## Finding the pressure that gives CdHgAsCl (P3m1) a chosen density

Here we search for one setting. What pressure brings the density of CdHgAsCl (P3m1) to 5.762 g/cm³? We accept any result within 0.010 g/cm³. The runs use GPAW 26.7.0 with PBE. We can only run the calculation at a fixed set of settings. These are 0, 0.5, 1 and 1.5 GPa.

We begin with a run at 0 GPa. It returns 5.580 g/cm³.
So far the value is too low. Since pressure raises the density, the search moves to 0.5 GPa. That run gives 5.675 g/cm³.
Draw a straight line through the last two runs. It reaches the target at about 0.96 GPa. The nearest available setting is 1 GPa. It gives 5.764 g/cm³.
That meets the tolerance. No further runs are needed.